Among 8 crystals of space group P6/mmm that contain iron, we search for one with a maximum atomic spin moment of 2.53 μB within 0.02 μB, calculating each candidate separately with PBE in VASP 6.6.1.

Earlier calculations give the following values of mean nearest-neighbour distance for the candidates.

| candidate | mean nearest-neighbour distance (Å) |
|---|---|
| BaAl9Fe2 | 2.537 |
| LaFe3Sn2 | 2.771 |
| FePdSn2 | 2.719 |
| FeSb | 2.670 |
| KFe2Hg9 | 2.915 |
| FeNiSn2 | 2.650 |
| FeCoSn2 | 2.619 |
| MgFeB4 | 1.953 |

The choice was guided by earlier results for crystals of space group P6/mmm that contain iron, among which those with a larger mean nearest-neighbour distance mostly also have a larger maximum atomic spin moment.

We start with FeSb, which gives a maximum atomic spin moment of 2.14 μB.

The value lies below the target. The next candidate, LaFe3Sn2, has a larger mean nearest-neighbour distance of 2.771 Å and gives 2.34 μB.

A straight line through the last two results suggests a mean nearest-neighbour distance near 2.867 Å. Of those remaining, KFe2Hg9 (2.915 Å) is closest, and it gives 2.81 μB.

From the results so far and the rule that guided the search, the wanted crystal should have a mean nearest-neighbour distance between 2.771 Å and 2.915 Å. None of the untried candidates lies in this range. The closest result was that of LaFe3Sn2, with 2.34 μB.